### Strain along [0001] under uniaxial stress as a control on the band gap of BeO (wurtzite)

I now ask what strain along [0001] under uniaxial stress brings the band gap of BeO (wurtzite) to 7.600 eV, allowing a tolerance of 0.008 eV. To find out, I carried out a series of PBE calculations in GPAW 26.7.0. The geometries come from an earlier relaxation with PBEsol. The available data are limited to the settings -3, -1.5, 0, +1.5 and +3 %.

I started the search at 0 %, where the value comes out as 7.559 eV.

As the value is too low and its dependence on the setting is not yet known, I made a second run at -1.5 %. It gives 7.603 eV. With this result inside the tolerance, no further runs are needed. The search took two runs.